## Screening crystals of space group P3m1 that contain phosphorus for a chosen minimum optical phonon frequency

The search covers 11 crystals of space group P3m1 that contain phosphorus, looking for a minimum optical phonon frequency of 90.18 cm⁻¹ within 3.00 cm⁻¹. I calculated the minimum optical phonon frequency for one candidate at a time, with PBEsol in VASP. The table below lists the volume per atom for each candidate, as known from earlier calculations.

| candidate | volume per atom (Å³) |
|---|---|
| In4AsP3 | 26.1 |
| SrCd2SbP | 26.4 |
| AlWPC | 15.0 |
| Al3BAs2P2 | 19.4 |
| Al6Sb2AsP3 | 23.6 |
| Mg3SbP | 22.5 |
| YGaP2 | 25.1 |
| ZnSiAsP | 20.3 |
| ScGaAsP | 24.2 |
| AlB2SbP2 | 16.6 |
| Al3AsPN | 17.6 |

The choice is guided by earlier results for crystals of space group P3m1 that contain phosphorus: in those, a larger volume per atom mostly came with a lower minimum optical phonon frequency.

Starting with In4AsP3, the calculated minimum optical phonon frequency is 39.51 cm⁻¹.

That is too low, so the next candidate should have a smaller volume per atom: Al3BAs2P2, with a volume per atom of 19.4 Å³. It gives 64.43 cm⁻¹.

Too low, so the next choice is a crystal whose volume per atom is smaller. That is AlWPC, at 15.0 Å³, and it comes out at 116.69 cm⁻¹.

The last two results, joined by a straight line, reach the target at a volume per atom near 17.2 Å³. Al3AsPN is the nearest remaining candidate, at 17.6 Å³, and comes out at 74.35 cm⁻¹.

From a linear estimate based on the last two results, a volume per atom of about 16.6 Å³ is needed. Among the remaining crystals AlB2SbP2, at 16.6 Å³, is nearest to that. It gives 91.45 cm⁻¹.

This crystal is the answer, since its result is within the tolerance of the target.